For Ti4CN3 (Pm-3m), the pressure was sought at which the volume per atom equals 9.18 Å³ to within 0.02 Å³, using tblite with GFN1-xTB. Runs can be carried out at 0, 2.5, 5, 7.5 and 10 GPa and at no other settings.

The first run, at 0 GPa, gave 9.37 Å³.

As the result is too high and pressure lowers the volume per atom, the search was moved accordingly. With 5 GPa, 9.19 Å³ was obtained. With this result inside the tolerance, the search was concluded after two runs.